# Which biaxial strain in the (001) plane gives B2SbAs (P-4m2) the maximum zone-centre phonon frequency without LO shift we want

Using MACE-MPA-0+D3(BJ) in MACE, we look for the biaxial strain in the (001) plane at which B2SbAs (P-4m2) reaches a maximum zone-centre phonon frequency without LO shift of 503.6 cm⁻¹, allowing 2.0 cm⁻¹ either way. The available settings are -2, -1, 0, +1 and +2 %, and no others can be run.

The first run, at 0 %, gives 512.9 cm⁻¹. That is too high, and from one run we cannot tell which way to go, so the second run is at −2 %. It gives 532.2 cm⁻¹. A straight line through the last two runs reaches the target at about +1.0 %. The nearest available setting is +1 %, which gives 503.8 cm⁻¹. This falls inside the tolerance, so the search is finished.